Which of 16 crystals of space group P-4m2 has a band gap of 1.36 eV, within 0.05 eV? The band gap is calculated with HSE06 in VASP 6.6.1, one candidate at a time. Before these calculations, the crystal structures were relaxed with PBEsol. Each candidate's mean atomic mass is already available. Here they are.

| candidate | mean atomic mass (u) |
|---|---|
| SiGeSn2 | 84.5 |
| AlIn5Sb6 | 111.0 |
| Mn3PtN | 74.8 |
| AlIn5P6 | 65.6 |
| In3CuAs2Se2 | 89.5 |
| AlIn5As6 | 87.6 |
| AlBSb2 | 70.3 |
| SiGe2Sn | 73.0 |
| Sc2PdPtSb2 | 105.8 |
| B2SbAs | 54.6 |
| SiC3 | 16.0 |
| AlIn5N6 | 57.1 |
| NaIn3Sb2Te2 | 108.3 |
| ZrHfS4 | 66.3 |
| RbTiCuP2 | 51.8 |
| Cd2SeS | 84.0 |

In earlier results for crystals of space group P-4m2, a smaller band gap mostly came with a higher mean atomic mass, so the mean atomic mass serves as a guide.

The search opens with AlBSb2, and the result is 0.59 eV. The result is below the target. Moving to a lower mean atomic mass, we try RbTiCuP2 (51.8 u), which gives 1.35 eV. This crystal meets the target, so the search is done.